Finding a crystal with a set ionisation energy among films that contain phosphorus

Candidates: 11 films that contain phosphorus. Target ionisation energy: 5.48 eV, within 0.03 eV. Method: LDA in CP2K, one candidate at a time.

Earlier calculations give the band gap of each candidate:

\begin{tabular}{lrrr}
\hline
candidate & crystal structure & film & band gap (eV) \\
\hline
B6AsP2N3(10-10) & P31m & 8.7 Å & 0.522 \\
RbPC2N2(100) & – & 9 Å, P at the surface & 2.880 \\
Al5SbAs2P2(010) & Imm2 & 4.0 Å & 1.293 \\
In3SbAsP(100) & Imm2 & 8.6 Å & 0.606 \\
Ga3As2P(010) & Imm2 & 11.8 Å & 0.869 \\
Al3AsP2(100) & Pmn2\_1 & 3.9 Å & 2.144 \\
AlIn2SbP2(010) & Imm2 & 4.3 Å & 0.918 \\
Zn7Al7P5S7N2(11-20) & – & 13 Å, N at the surface & 1.641 \\
Ga2AsP(11-20) & R3m & 7.8 Å & 1.000 \\
Ga2In3As2P3(010) & Imm2 & 8.1 Å & 0.899 \\
B6P(0001) & R-3m & 7.9 Å & 1.139 \\
\hline
\end{tabular}

The choice is guided by earlier results for films that contain phosphorus. There, a larger band gap usually means a higher ionisation energy.

The first candidate is Al5SbAs2P2(010). Its ionisation energy comes out at 5.08 eV. The value lies below the target. A candidate with a larger band gap is needed. Al3AsP2(100), at 2.144 eV, gives 6.06 eV. By a linear estimate, the target lies near a band gap of 1.640 eV. The next candidate is Zn7Al7P5S7N2(11-20) (1.641 eV), the closest left. It gives 5.46 eV. This is the crystal that was looked for. The search took three runs.